## A target maximum zone-centre phonon frequency without LO shift and where to find it among crystals of space group Imm2 that contain phosphorus

Here 12 crystals of space group Imm2 that contain phosphorus are checked one at a time for a maximum zone-centre phonon frequency without LO shift of 358 cm⁻¹, to within 10 cm⁻¹, using PET-OMat-S in UPET 0.3.1. We have the volume per atom for all candidates from earlier calculations. They are listed here.

```
candidate   volume per atom (Å³)
In3SbAsP                   30.73
GaIn4As2P3                 26.50
Ga7As2P3N2                 18.66
Ga5P4N                     18.77
In7As2P3N2                 23.86
AlGaInP3                   22.59
In3Sb2P                    32.85
GaSb2AsP2                  27.28
Al7As2P3N2                 17.93
B7As2P3N2                  10.59
TaVP2                      14.69
AlIn2As2P                  26.28
```

Among crystals of space group Imm2 that contain phosphorus, a larger volume per atom has mostly gone with a lower maximum zone-centre phonon frequency without LO shift in earlier results. That guides the choice here.

For In3SbAsP, the first candidate, the calculation gives 269 cm⁻¹. Since the result is too low, we turn to GaSb2AsP2, which has a smaller volume per atom (27.28 Å³). It gives 306 cm⁻¹. Drawing a straight line through the last two results, the target should lie near a volume per atom of 22.43 Å³. The closest remaining candidate is AlGaInP3 (22.59 Å³), which gave 419 cm⁻¹. By a linear estimate, the target needs a volume per atom of about 25.12 Å³. Among the remaining crystals, AlIn2As2P is closest at 26.28 Å³. Its result is 365 cm⁻¹. This is the crystal we were looking for, so the search stops here.